Which of these 12 crystals that contain barium has a volume per atom of 21.32 Å³, within 0.90 Å³? I calculated the volume per atom with PBEsol in SIESTA, one candidate at a time.

Known mean atomic mass of the candidates:

```
candidate  structure  mean atomic mass (u)
BaSrBi          Imm2                144.64
Ba2ZnN2       I4/mmm                 73.61
BaCaNb2O6     P4/mmm                 45.92
Ba3Al2Sn2       Immm                100.48
BaHfAl2O6     P4/mmm                 46.58
Ba2NbPbO6     P4/mmm                 67.08
Ba4HgSnS6      P-3m1                 88.42
BaIn4         I4/mmm                119.32
BaMgGa3        I-4m2                 74.16
BaMoO4        I4_1/a                 49.55
Ba2YSbO6       Fm-3m                 58.13
BaCaSn2O6     P4/mmm                 51.08
```

I chose the next candidate using a trend from earlier results for crystals that contain barium: where the mean atomic mass is higher, the volume per atom is mostly larger as well.

1. First candidate: BaHfAl2O6, with 10.42 Å³.
2. Below the target, so I went to a higher mean atomic mass. Ba4HgSnS6 (88.42 u) gives 28.42 Å³.
3. The linear estimate from the last two points gives a mean atomic mass of about 71.92 u. Of the remaining crystals, Ba2ZnN2 comes closest at 73.61 u, with 21.85 Å³.

This is the crystal I was looking for, so the search ends here.